Using UPET with PET-MAD-S 1.6, we looked for the biaxial strain in the (0001) plane at which Ta4VWC6 (P3m1) attains a density of 13.50 g/cm³, accepting results within 0.03 g/cm³. Runs are available at -3.6, -2.4, -1.2 and 0 % and at no other settings.

The first run, at -2.4 %, gives 13.77 g/cm³. The value so far is too high. Since stretching a crystal usually lowers its density, the next run moved to -1.2 %, which gave 13.59 g/cm³. The result moved toward the target without reaching it, so the next run goes further, to 0 %. It yields 13.43 g/cm³. No available setting meets the tolerance. The target of 13.50 g/cm³ lies between the results for the neighbouring settings -1.2 % and 0 %, but neither is close enough. The nearer of the two is 0 %, at 13.43 g/cm³, and a straight line between the two results reaches the target at about -0.5 %.